At which pressure does the lattice parameter a of K2CuAs (Cmcm) reach 9.73 Å, within 0.03 Å? This is answered with PBE calculations in GPAW 26.7.0. Calculations can be carried out only at the following settings: 0, 1.5, 3 and 4.5 GPa.

Starting at 0 GPa, the result is 10.14 Å. Because pressure usually shortens the lattice parameters, a value that is too high indicates which side to search next. The choice is 1.5 GPa, giving 9.91 Å. Drawing a straight line through the last two results points to about 2.7 GPa. At 3 GPa, the nearest setting available, the result is 9.74 Å. The search is complete, since this value is within the tolerance.